The target is a formation energy of 0.5640 eV/atom, with a tolerance of 0.0700 eV/atom, and the candidates are 10 crystals that contain carbon. Their formation energy is calculated individually with r2SCAN+rVV10 in VASP. Earlier calculations provide the volume per atom for all candidates. These values are collected below.

```
candidate         volume per atom (Å³)
NbSiSnC (R3m)                   16.670
SiSnC2 (P-4m2)                  12.880
NbBiC2 (R3m)                    19.290
Nb2Cr2CN (P4mm)                 11.399
VBiC2 (R3m)                     17.209
ZrHfC2 (P4/mmm)                 12.703
TiSiC2 (P-4m2)                  11.697
TaNb2MoC2 (P3m1)                13.637
ZrCrCN (R3m)                    10.869
TaBiC2 (R3m)                    19.181
```

Within crystals that contain carbon, those with a larger volume per atom have in earlier results mostly shown a higher formation energy. The next candidate is chosen with this in mind.

Starting with ZrCrCN, one obtains -0.9702 eV/atom. The result falls short of the target. The next candidate is therefore VBiC2, whose volume per atom is larger at 17.209 Å³. Its result is 0.8419 eV/atom. By a linear estimate, the target corresponds to a volume per atom of about 16.237 Å³. The candidate nearest to this, NbSiSnC at 16.670 Å³, yields 0.5308 eV/atom. The crystal sought has thereby been found, after three runs in total.